The question here is the share of Au replaced by Ag at which the density of CuAu5Sn6 (R-3) comes to 10.87 g/cm³, within 0.10 g/cm³. It is answered by calculations with r2SCAN in the unnamed plane-wave code. Calculations can be done at 0, 20, 60, 80 and 100 % and at no other setting.

The search begins at 80 %, with a result of 8.71 g/cm³. The result falls short of the target, and a single run gives no direction. A second run at 100 % yields 8.11 g/cm³. By a linear estimate from the last two runs, the target lies at about 8 %. The next run is at 0 %, the nearest available setting, and gives 10.93 g/cm³. With this value the target of 10.87 g/cm³ is met, and no further run is needed.